The aim is to find the biaxial strain in the (001) plane at which the volume per atom of AlSb (zinc blende) reaches 30.098 Å³, within 0.060 Å³. Calculations with PBE in SIESTA are used to answer this. Only the settings -3.6, -2.4, -1.2 and 0 % were available for the runs.

We start at 0 %, where the calculation yields 30.537 Å³.
At this point the result is too high. It is known that stretching a crystal usually gives it more volume. This points the search toward −1.2 %, where the value is 30.131 Å³.
The result lies within the tolerance, and the search is complete after two runs.